The aim is to find, among 10 crystals that contain titanium, one with a formation energy of −1.947 eV/atom within 0.100 eV/atom. Candidates are calculated one after the other with r2SCAN in GPAW. The following table lists the mean atomic mass of each candidate, which is already available.

| candidate | structure | mean atomic mass (u) |
|---|---|---|
| Hf2TiCN2 | P3m1 | 74.1 |
| ZrTi2TaSi8 | Pmm2 | 49.4 |
| TiSn3Se4S4 | C2/m | 70.7 |
| TiGe | P6_3/mmc | 60.2 |
| Na3TiCo2O6 | C2/m | 27.6 |
| HfTi2VO8 | Cm | 37.8 |
| Zr5TiN6 | Pmmm | 49.0 |
| YTiO3 | cubic perovskite | 37.0 |
| Ti3VS8 | Immm | 37.6 |
| HfTi2V3N6 | C2/m | 42.6 |

Since earlier results for crystals that contain titanium mostly pair a higher mean atomic mass with a higher formation energy, the candidates are chosen accordingly.

1. Starting with YTiO3, the result is −3.237 eV/atom.
2. This lies below the target. With its higher mean atomic mass of 60.2 u, TiGe is calculated next and gives −0.234 eV/atom.
3. Joining the last two results by a straight line gives about 47.0 u as the mean atomic mass for the target. Zr5TiN6, with 49.0 u, is nearest among those left and gives −1.922 eV/atom.

This crystal satisfies the tolerance and is the one looked for, and the search concludes after three runs.